The aim is to find, among 9 crystals that contain lanthanum, one with a volume per atom of 23.42 Å³, within 0.50 Å³. Candidates are calculated one by one with PBEsol in the unnamed plane-wave code.

The following table gives the known mean atomic mass of every candidate.

```
candidate  structure  mean atomic mass (u)
La2HfPbO6        R-3                  76.0
SrCa4La3       Im-3m                  83.1
LaZnTl      P6_3/mmc                 136.2
LaNiC2          Amm2                  55.4
LaAl2         P6/mmm                  64.3
LaScIn2O6        R32                  51.0
LaIr2Si2      I4/mmm                 115.9
LaNi2B2C      I4/mmm                  48.3
LaYGa2O6      P4/mmm                  46.3
```

The choice follows a trend seen in earlier results for crystals that contain lanthanum: where the mean atomic mass is higher, the volume per atom is mostly larger.

The search starts with LaNi2B2C, which gives 11.38 Å³. This is too low, so the next candidate has a higher mean atomic mass: SrCa4La3, with 83.1 u. It gives 39.10 Å³. A linear estimate from the last two results gives a mean atomic mass of about 63.4 u. The closest remaining candidate is LaAl2 (64.3 u), which yields 23.49 Å³. This is the crystal that was looked for, after three runs.